Biaxial strain in the (001) plane needed for Ta3Co5Rh2Ru2 (Pmm2) to reach a target volume per atom

The objective was a volume per atom of 13.763 Å³ (tolerance 0.040 Å³) for Ta3Co5Rh2Ru2 (Pmm2), adjusted through the biaxial strain in the (001) plane. Runs were done in MACE 0.3.16 with MACE-MPA-0. The available runs covered -3, -1.5, 0, +1.5 and +3 %, and nothing in between or beyond.

The first run, at 0 %, gave 13.436 Å³.
It was known that stretching a crystal usually gives it more volume. As the current value was too low, the search moved to +3 %, which gave 13.746 Å³.
This satisfied the target value, 13.763 Å³, within the tolerance. The search was stopped after two runs.